**Band gap of SiGeSn2Se8 (single layer) as a function of share of Se replaced by S**

We look for the share of Se replaced by S at which SiGeSn2Se8 (single layer) has a band gap of 0.80 eV, within 0.03 eV. The runs use PBE in GPAW 26.7.0. The calculations are restricted to the settings 0, 25, 50, 75 and 100 %.

First run: 0 %, result 0.17 eV.

The first run lies at a limit of the range, and its result is too low. Only one direction is left. The run at 50 % gives 0.47 eV.

Right direction, too short a step. The next run, at 75 %, gives 0.58 eV.

The last step went the right way but not far enough, so the next run is at 100 %, further on. It gives 0.78 eV.

The deviation from the target 0.80 eV is within the tolerance. The search ends here.